Volume per atom target across crystals that contain cadmium

Target: volume per atom of 13.296 Å³, tolerance 0.700 Å³, among 12 crystals that contain cadmium. Volume per atom is computed per candidate, using MS2 in GPAW 26.7.0. Known mean atomic mass for each candidate:

```json
[
  {"candidate": "Zn5CdSe2S4", "structure": "P3m1", "mean atomic mass (u)": 60},
  {"candidate": "CdPd", "structure": "CsCl type", "mean atomic mass (u)": 109},
  {"candidate": "Ga2CdTe4", "structure": "I-4", "mean atomic mass (u)": 109},
  {"candidate": "CdPbS2", "structure": "P-4m2", "mean atomic mass (u)": 96},
  {"candidate": "CdHgS2", "structure": "P3m1", "mean atomic mass (u)": 94},
  {"candidate": "CdS", "structure": "zinc blende", "mean atomic mass (u)": 72},
  {"candidate": "KCdF3", "structure": "cubic perovskite", "mean atomic mass (u)": 42},
  {"candidate": "CdAsP", "structure": "I2_12_12_1", "mean atomic mass (u)": 73},
  {"candidate": "CdO", "structure": "rock salt", "mean atomic mass (u)": 64},
  {"candidate": "CdF2", "structure": "fluorite", "mean atomic mass (u)": 50},
  {"candidate": "In2CdS4", "structure": "spinel", "mean atomic mass (u)": 67},
  {"candidate": "Zn3Cd2HgS6", "structure": "Pm", "mean atomic mass (u)": 68}
]
```

For crystals that contain cadmium, a higher mean atomic mass has mostly gone with a larger volume per atom in earlier results. That trend steers the selection.

Starting with Zn3Cd2HgS6, the volume per atom comes out as 22.435 Å³.

Result too high. Next candidate CdF2, mean atomic mass 50 u, lower than before. Result 13.024 Å³.

Target met. This crystal ends the search after two runs.